The aim is to find the biaxial strain in the (010) plane at which the in-plane stress of WMo3S8 (Imm2) reaches -2.4 GPa, within 0.3 GPa. This is determined by calculations with PBE+D3(BJ) in VASP. Calculations are available only at the following settings: -1, -0.5, +0.5 and +1 %.

Starting at +0.5 %, the calculation returns 1.4 GPa. It is known that more stretching needs more tensile stress. As the value was too high, the search moved to -1 %, and the result was -3.0 GPa. Between -1 % and +0.5 %, where the target lies, the next run is made at -0.5 %. It gives -1.5 GPa. Neither -1 % nor -0.5 % gives a result within the tolerance of the target value, although the target of -2.4 GPa lies between their results and no setting lies between them. The best available result is -3.0 GPa, at -1 %. By linear interpolation, the target would be reached near -0.80 %.